A screen of vanadium-doped crystals by maximum gap near the Fermi level

Which of 12 vanadium-doped crystals has a maximum gap near the Fermi level of 3.1 eV, within 0.1 eV? The maximum gap near the Fermi level is calculated for one candidate at a time, with r2SCAN+D3(BJ) in the unnamed plane-wave code.

The table lists the distance to the site's neighbours of each candidate, taken from earlier calculations.

| candidate | crystal structure | defect | mean distance to neighbours (Å) |
|---|---|---|---|
| HfTiO4 | I-4m2 | V-doped, cell of 30 atoms | 1.9483 |
| MoSeS | P-6m2 | V-doped, cell of 24 atoms | 2.3640 |
| WMo3Se3S5 | Pm | V-doped, cell of 24 atoms | 2.3790 |
| InSe | R3m | V-doped, cell of 28 atoms | 2.8313 |
| WMoSeS3 | P3m1 | V-doped, cell of 24 atoms | 2.3620 |
| SiO2 | rutile | V-doped, cell of 48 atoms | 1.8769 |
| SiS2 | Ibam | V-doped, cell of 36 atoms | 2.2093 |
| Ba2ZrO4 | I4/mmm | V-doped, cell of 35 atoms | 1.9695 |
| CaTa4O11 | P6_322 | V-doped, cell of 32 atoms | 1.9138 |
| AlP | zinc blende | V-doped, cell of 54 atoms | 2.3767 |
| AsPO4 | Pnma | V-doped, cell of 48 atoms | 1.7084 |
| W3MoS8 | P-6m2 | V-doped, cell of 48 atoms | 2.3442 |

Within vanadium-doped crystals, those with a larger distance to the site's neighbours have mostly shown a smaller maximum gap near the Fermi level in earlier results, and this guides the search. Calculating V-doped W3MoS8 first gives a maximum gap near the Fermi level of 0.8 eV. Too low. A smaller distance to the site's neighbours should help, so V-doped AsPO4 (1.7084 Å) comes next and yields 3.6 eV. A linear estimate based on the last two results points to a distance to the site's neighbours of about 1.8219 Å, and V-doped SiO2, the nearest remaining candidate at 1.8769 Å, yields 1.3 eV. The search ends here without a match. From the results so far and the rule that guided the search, the wanted crystal should have a distance to the site's neighbours between 1.7084 Å and 1.8769 Å, but none of the untried candidates falls in that range. The closest result came from V-doped AsPO4, at 3.6 eV.